Which of 12 crystals of two elements has a volume per atom of 10.7 Å³, within 0.7 Å³? To answer this, the volume per atom is calculated for one candidate at a time with PET-OMat-S+D3(BJ) in UPET.

Listed below is the mean atomic mass of each candidate, known before the search.

| candidate | mean atomic mass (u) |
|---|---|
| Hf3N4 (Fd-3m) | 84 |
| Si3N4 (P31c) | 20 |
| SeS5 (C2) | 40 |
| In2O3 (R-3c) | 56 |
| AlN (P4_2/mnm) | 20 |
| SrSe (CsCl type) | 83 |
| ZrO2 (I4_1/amd) | 41 |
| AuI (P4_2/ncm) | 162 |
| ZrO2 (C2/m) | 41 |
| AlSb (wurtzite) | 74 |
| CuI (zinc blende) | 95 |
| MgS (P3m1) | 28 |

Guided by earlier results for crystals of two elements, in which a higher mean atomic mass mostly came with a larger volume per atom, the search picks its candidates accordingly.

Calculation begins with AuI, which gives 31.3 Å³. Since the result exceeds the target, the next candidate is In2O3, with a lower mean atomic mass of 56 u. Its result is 13.0 Å³. A lower mean atomic mass is needed after this high result, and ZrO2 (I4_1/amd), at 41 u, is calculated next, giving 14.4 Å³. Contrary to the rule of thumb, ZrO2 (I4_1/amd) gives a value further from the target, which shows that the mean atomic mass is not the only factor. Further candidates are calculated. A lower mean atomic mass is needed after this high result, and Si3N4, at 20 u, is calculated next, giving 10.5 Å³. This crystal is therefore the one sought, and the search ends.